Finding the share of Sb replaced by As that gives BSb (zinc blende) a chosen Debye temperature

Using PBEsol in VASP, we look for the share of Sb replaced by As that brings the Debye temperature of BSb (zinc blende) to 553.71 K, within 10.00 K. The answer has to come from a fixed set of settings, because runs are possible only at 0, 25, 50, 75 and 100 %.

The first run, at 75 %, gives 604.86 K.
The result is above the target. To find the direction, we run at 25 % as well, and obtain 504.65 K.
A linear estimate from the last two runs points to about 49 %. We run at 50 %, the closest setting we have, and get 549.10 K.
The result matches 553.71 K within the tolerance, which ends the search.